Which pressure yields the wanted volume per atom in Co2Ir (I4/mmm)

At what pressure does the volume per atom of Co2Ir (I4/mmm) reach 11.855 Å³, within 0.020 Å³? Calculations with CHGNet 0.3.0 in the chgnet package answer this. The choice of setting is limited to 0, 2.5, 5 and 10 GPa.

We start at 0 GPa and get 12.001 Å³. Current value: too high. Because pressure lowers the volume per atom, we move to 5 GPa. Result: 11.724 Å³.

A straight line through the last two runs reaches the target near 2.6 GPa. The nearest available setting is 2.5 GPa, which gives 11.858 Å³. So 2.5 GPa is the answer. It gives 11.858 Å³, within tolerance.